### Which of the crystals of space group I4_1/amd that contain germanium reaches a wanted net spin moment per atom outside the frozen 4f shells

Here I try to find, out of 10 crystals of space group I4_1/amd that contain germanium, one whose net spin moment per atom outside the frozen 4f shells is 1.51 μB within 0.06 μB. Each candidate is calculated separately with PBE in VASP. From earlier calculations, I already have the volume per atom for every candidate:

```
candidate   volume per atom (Å³)
TmFe8CoGe2                  13.3
HoMn9Ge2                    13.0
PrMnCo8Ge2                  13.2
PrCo9Ge2                    13.0
ErCo9Ge2                    12.6
ErNi9Ge2                    12.6
NdCo9Ge2                    12.9
ErFe9Ge2                    13.3
DyMn9Ge2                    13.1
TbNi9Ge2                    12.7
```

I chose candidates with this in mind: among crystals of space group I4_1/amd that contain germanium, earlier results show that the net spin moment per atom outside the frozen 4f shells is mostly larger where the volume per atom is larger.

My first calculation is for ErCo9Ge2 and gives 0.84 μB.

Since the value is below the target, I choose NdCo9Ge2, whose volume per atom is larger at 12.9 Å³. Its result is 0.83 μB.

The result for NdCo9Ge2 moved away from the target, against the rule of thumb, so the volume per atom is not all that counts. I continue the search. To bring the value up, I pick TmFe8CoGe2, with a larger volume per atom (13.3 Å³), and get 1.49 μB.

It matches the target of 1.51 μB, so the search ends with this crystal.